Using LDA in GPAW, I searched for the biaxial strain in the (0001) plane that gives CaMg2Sb2 (P-3m1) a mean nearest-neighbour distance of 2.90 Å, within 0.01 Å. My calculations cover 0, +1, +2 and +3 % and nothing else.

The first run, at 0 %, gives 2.88 Å.

The last result was too low. Since stretching a crystal usually moves its atoms apart, the target lies toward +1 %, and that run gave 2.90 Å. The run at +1 % gives 2.90 Å and meets the target of 2.90 Å, after two runs in all.